To find a crystal with a band gap of 4.0 eV (within 0.1 eV) among 12 films that contain gallium, I ran HSE06 calculations in the unnamed plane-wave code, one candidate after another. Earlier calculations already give us the mean nearest-neighbour distance for every candidate, listed here:

| candidate | crystal structure | film | mean nearest-neighbour distance (Å) |
|---|---|---|---|
| ZnGaAgSe3(010) | Cm | 6.0 Å | 2.416 |
| GaCdSbSe(11-20) | R3m | 15.1 Å | 2.550 |
| Ga2GeTe(110) | I-42d | 4.2 Å | 2.495 |
| Ga2O3(100) | Pbcn | 14.7 Å | 1.909 |
| GaBiTeO6(11-20) | P312 | 7.8 Å | 1.914 |
| TaGaO4(001) | P2/c | 5.0 Å | 1.853 |
| GaAlSb2(110) | I-42d | 13.0 Å | 2.651 |
| GaAlAs2(110) | I-42d | 10.0 Å | 2.441 |
| GaAg2BS4(100) | I-4 | 5.5 Å | 2.092 |
| Al2Ga3SbP4(11-20) | R3m | 5.9 Å | 2.372 |
| GaBiO3(001) | Pcca | 14.9 Å | 1.896 |
| NbGaO4(001) | P2/c | 7.4 Å | 1.879 |

Within films that contain gallium, earlier results point to a smaller band gap for those with a larger mean nearest-neighbour distance in most cases, so I used that as a guide.

1. For Ga2GeTe(110), the first candidate, the band gap came out as 1.7 eV.
2. Too low, so I moved to a crystal with a smaller mean nearest-neighbour distance, namely GaBiTeO6(11-20) (1.914 Å), which gave 3.5 eV.
3. That is too low, so the next candidate had a smaller mean nearest-neighbour distance: NbGaO4(001), at 1.879 Å. It gave 4.3 eV.
4. Since the result is above the target, I picked Ga2O3(100), whose mean nearest-neighbour distance is larger, at 1.909 Å. It came out at 4.1 eV.

This crystal fits the target, so no further candidates needed checking.